# A search among crystals of space group P4/mbm for a wanted value of mean nearest-neighbour distance

The aim was to find, among 13 crystals of space group P4/mbm, a crystal whose mean nearest-neighbour distance is 1.769 Å to within 0.040 Å. Each candidate was calculated separately using PBE in CP2K 2026.2.

The mean atomic mass is already known for all candidates:

\begin{tabular}{lr}
\hline
candidate & mean atomic mass (u) \\
\hline
YB2C2 & 26.91 \\
Ge2Sn3 & 100.28 \\
Y2MgSb2 & 89.13 \\
LiRh2Si2 & 53.79 \\
Y2MgGe2 & 69.48 \\
Lu2InPd2 & 135.52 \\
Hf2AlNi2 & 100.27 \\
La2InNi2 & 102.01 \\
Al3Ge2 & 45.24 \\
LiY2Si2 & 48.18 \\
Hf2Ni2Sn & 118.62 \\
Rb2BrF & 67.46 \\
LiTaO3 & 47.18 \\
\hline
\end{tabular}

Among crystals of space group P4/mbm, a higher mean atomic mass has generally gone together with a larger mean nearest-neighbour distance in earlier results. The selection here is guided accordingly.

For the first candidate, Rb2BrF, the mean nearest-neighbour distance comes out as 2.984 Å. The value is too high. Moving to a lower mean atomic mass, the next candidate was YB2C2, with 26.91 u, and it gave 1.755 Å. This crystal is accordingly the one that was being looked for, and no further candidates need to be examined.